This search looks for the biaxial strain in the (001) plane at which the volume per atom of Hf3Ta2N5 (C2/m) comes to 11.436 Å³, within 0.030 Å³. Each run uses PET-MAD-S 1.6 in UPET 0.3.1. Only the values 0, +1.2, +2.4 and +3.6 % can be sampled in the calculations.

We start at 0 %. The result is 11.287 Å³. The last value was too low. It is known that stretching a crystal usually gives it more volume. This points to +1.2 % as the next setting. The run gave 11.446 Å³. This result lies close enough to the target of 11.436 Å³. The search stops after two runs. Between the runs, an interpolation puts the exact value of 11.436 Å³ at about +1.12 %.